The question is which of 10 crystals of space group R3m has a minimum direct gap of 0.794 eV to within 0.070 eV. The minimum direct gap is obtained candidate by candidate from PW91 calculations in GPAW 26.7.0.

The following table gives the mean nearest-neighbour distance of every candidate, as found in earlier calculations.

```
candidate  mean nearest-neighbour distance (Å)
AlBP2                                     2.09
GaAlP2                                    2.39
InAlSb2                                   2.73
ZnCdSeS                                   2.43
Ga2AsP                                    2.42
AlBN2                                     1.65
Si3Ge                                     2.38
Zn2SeS                                    2.38
BeCdSeS                                   2.25
BaHfN2                                    2.15
```

For crystals of space group R3m, earlier results indicate that the mean nearest-neighbour distance and the minimum direct gap mostly move in opposite directions, with a larger mean nearest-neighbour distance going with a smaller minimum direct gap. We let this guide the search. Beginning with Si3Ge, we find a minimum direct gap of 1.038 eV. Since the result is above the target, we turn to a crystal with a larger mean nearest-neighbour distance, namely ZnCdSeS (2.43 Å). It gives 1.024 eV. That is too high, so the next candidate should have a larger mean nearest-neighbour distance: InAlSb2, with 2.73 Å, which gives 0.232 eV. After three runs, the search stops without finding the crystal it was meant to find. The rule behind the search and the values obtained so far place the wanted mean nearest-neighbour distance between 2.43 Å and 2.73 Å, but no remaining candidate has a mean nearest-neighbour distance in that range. Of the crystals computed, ZnCdSeS came closest, with 1.024 eV.